**On the biaxial strain in the (100) plane required for a specified mean nearest-neighbour distance in Si7Ge9 (Pm)**

Calculations with Tersoff in LAMMPS are used to find the biaxial strain in the (100) plane at which the mean nearest-neighbour distance of Si7Ge9 (Pm) matches 2.357 Å, with a tolerance of 0.003 Å. Runs were possible at -2.4, -1.2, 0, +1.2 and +2.4 % only, and the discussion below is confined to these settings.

At 0 %, the initial calculation yields a value of 2.386 Å. At -2.4 %, the calculation gives 2.358 Å. This setting was selected because the preceding value was too high and because stretching a crystal usually moves its atoms apart. The deviation from the target is within the tolerance. The search is accordingly complete after two runs.